# Screening of crystals of space group I4/mmm with respect to mean nearest-neighbour distance

For a set of 10 crystals of space group I4/mmm, a candidate with a mean nearest-neighbour distance of 2.0346 Å, within 0.0300 Å, was sought. The calculations were performed with SevenNet and SevenNet-l3i5+D3(BJ), one candidate at a time.

The table below summarizes the mean atomic mass of the candidates, which was known prior to the search.

| candidate | mean atomic mass (u) |
|---|---|
| Li3Bi | 57.4 |
| Sr2ScNbO6 | 40.9 |
| Ba2PbO4 | 78.0 |
| Sr4P2O | 61.2 |
| Ba4ZrHf2PbO12 | 69.8 |
| Sr4As2O | 73.8 |
| Sc2InN3 | 41.1 |
| Li2MgSb2O7 | 32.8 |
| Ba2HfO4 | 73.9 |
| Cs2NaLaBr2Cl4 | 72.9 |

The choice of the next candidate was based on earlier results for crystals of space group I4/mmm, according to which a higher mean atomic mass is mostly accompanied by a larger mean nearest-neighbour distance.

The search was started with Ba2HfO4, giving 2.2546 Å.

This result is too high, so a crystal with a lower mean atomic mass was chosen next: Sr4P2O, whose mean atomic mass is 61.2 u. It gave 2.6789 Å.

The value for Sr4P2O runs against the assumed trend and lies further from the target, which shows that more than the mean atomic mass is involved. Further candidates were considered. A crystal with a lower mean atomic mass was required, since the result was too high. For Li2MgSb2O7, with 32.8 u, the calculation yielded 2.0211 Å.

Agreement within the tolerance was thereby obtained, and the search among the crystals was ended after three runs.